Strain along [1-100] under uniaxial stress as a control on the volume per atom of Na3Sb (P6_3/mmc)

Calculations with PBEsol in VASP are used to determine the strain along [1-100] under uniaxial stress at which Na3Sb (P6_3/mmc) has a volume per atom of 29.05 Å³, to within 0.03 Å³. It should be kept in mind that the calculations were restricted to 0, +1, +2 and +3 %.

Starting at +1 %, the result is 28.89 Å³. The current value is too low, and the physics offers a clear guide here: stretching a crystal usually gives it more volume. Following this, the search turns to +3 %, where the value is 29.23 Å³. Fitting a straight line to the last two results gives an estimate of about +1.9 %. The nearest available choice is +2 %, where the calculation returns 29.06 Å³. The value falls within the tolerance, and the search stops here, having used three runs.